A search over share of F replaced by H for a chosen volume per atom of MgZnF4 (P-42_1m)

This search concerned the share of F replaced by H needed for MgZnF4 (P-42_1m) to reach a volume per atom of 9.2 Å³, within 0.1 Å³. The volume per atom was calculated with PET-MAD-S 1.6, using UPET. Only the settings 0, 12.5, 62.5, 75 and 100 % were available for the runs.

A first run was made at 62.5 % and gave 10.0 Å³. Too high a value had been obtained, and with only one run the direction was unclear. At 75 %, the second run gave 9.9 Å³. Continuing in the same direction as the last step, a run at 100 % gave 9.2 Å³. This met the target: at 100 %, the result was 9.2 Å³.